# Matching a wanted band gap within crystals of space group Cmm2

Which of 11 crystals of space group Cmm2 has a band gap of 0.646 eV, within 0.040 eV? I worked through them one at a time with PBE+D3(BJ) calculations in GPAW 26.7.0. The table below lists the volume per atom of every candidate, as known from earlier calculations.

| candidate | volume per atom (Å³) |
|---|---|
| ZnSn2O3 | 17.06 |
| B2PN | 12.52 |
| HfTi3N4Cl4 | 17.19 |
| B2SbN | 14.80 |
| Ti3SnN4Cl4 | 17.26 |
| CdSn2O3 | 16.83 |
| B2AsN | 13.64 |
| Cu2WSe2S2 | 22.11 |
| ZrTi3N4Cl4 | 17.22 |
| CuSn2O3 | 16.53 |
| MgSn2O3 | 17.09 |

Among crystals of space group Cmm2, a larger volume per atom has mostly gone with a larger band gap in earlier results. I relied on that when picking candidates. I began with CdSn2O3. Its band gap comes out at 0.000 eV. To bring the value up, Cu2WSe2S2 is chosen for its larger volume per atom (22.11 Å³). Result: 0.904 eV. This is too high, so a crystal with a smaller volume per atom is next: Ti3SnN4Cl4, with 17.26 Å³. It gives 1.269 eV. That result for Ti3SnN4Cl4 goes against the trend, so the volume per atom alone doesn't decide it. I continued from this point. With the value too high, the next candidate is MgSn2O3, with a smaller volume per atom (17.09 Å³). It yields 0.630 eV. So this crystal is the answer, after four runs.